Calculations with PBE in SIESTA were run one candidate at a time to find which of 12 single layers had an ionisation energy of 4.582 eV, within 0.070 eV. The crystal structures had been relaxed beforehand with PBE+D3(BJ).

The band gap of each candidate was already known from earlier calculations and is listed below.

\begin{tabular}{lr}
\hline
candidate & band gap (eV) \\
\hline
W2MoSe2S4 & 1.784 \\
HfSn2S6 & 0.941 \\
PtSnS4 & 1.234 \\
NaLiNb2Br12 & 1.419 \\
HfIN & 0.876 \\
GaTe & 1.630 \\
PtS2 & 1.835 \\
MnS2 & 0.719 \\
Re2WMo2S10 & 0.316 \\
WMoS4 & 1.821 \\
HfSe2 & 0.562 \\
MgIn2Se4 & 0.871 \\
\hline
\end{tabular}

We used a trend seen in earlier results for single layers: a larger band gap mostly went with a higher ionisation energy.

The calculation for the first candidate, NaLiNb2Br12, gave 6.414 eV. With the result too high, we chose Re2WMo2S10, whose band gap of 0.316 eV was smaller. Its calculation gave 4.606 eV. That result matched 4.582 eV within the tolerance, so the search stopped after two runs.